Screening of crystals of space group P2_1/m for a chosen mean nearest-neighbour distance

I wanted to find which of 10 crystals of space group P2_1/m has a mean nearest-neighbour distance of 1.8650 Å, within 0.0400 Å, calculating the mean nearest-neighbour distance for one candidate at a time with rev-vdW-DF2 in VASP. I list the candidates with their mean atomic mass, which was available before the search.

| candidate | mean atomic mass (u) |
|---|---|
| SnTeSe | 108 |
| ReMoTe4 | 132 |
| ReMoS4 | 68 |
| SnBiSbTe4 | 137 |
| MoTeO6 | 40 |
| MgSnO2 | 44 |
| ZrTe3 | 119 |
| Mo2SeS3 | 61 |
| ReMoSe4 | 100 |
| PbSeO3 | 67 |

Earlier results for crystals of space group P2_1/m link the two properties: a higher mean atomic mass mostly means a larger mean nearest-neighbour distance. I pick the candidate accordingly. I began with SnTeSe, whose mean nearest-neighbour distance I calculated as 2.8163 Å. To bring the value down, I picked MoTeO6, with a lower mean atomic mass (40 u), and got 1.8365 Å. This crystal is the one I was looking for.